**Search for a target mean nearest-neighbour distance among crystals of three elements**

This section searches 11 crystals of three elements for a crystal with a mean nearest-neighbour distance of 2.03 Å, allowing a deviation of 0.03 Å. Calculations with PBEsol in VASP 6.6.1 are carried out for one candidate after another. Each candidate's mean atomic mass is known beforehand and appears in the following table.

```
candidate	mean atomic mass (u)
Al2RhRu (P4/mmm)	64
Y2Sc5N7 (Immm)	36
AlIn5Sb6 (Cm)	111
Tl3AsS3 (R3m)	112
Pt6Si3Ge (C2/m)	133
LiBiO3 (R32)	53
ZnCd3Au4 (R-3m)	149
Zn4SeS3 (Pmm2)	55
KCuO2 (C2/m)	34
AlIn5Sb6 (P3m1)	111
HfNb3N4 (Pmm2)	64
```

Earlier results for crystals of three elements show that those with a higher mean atomic mass mostly have a larger mean nearest-neighbour distance. This guides the choice of candidates.

The first calculation is made for Tl3AsS3 and yields 2.59 Å. Since the result is above the target, a crystal with a lower mean atomic mass is chosen next. This is Y2Sc5N7, whose mean atomic mass is 36 u, and its result is 2.25 Å. Because the last result is too high, the search moves to a crystal with a lower mean atomic mass, namely KCuO2 (34 u). The result is 2.05 Å. Since this result is within the tolerance of the target value, the search among the candidates is complete.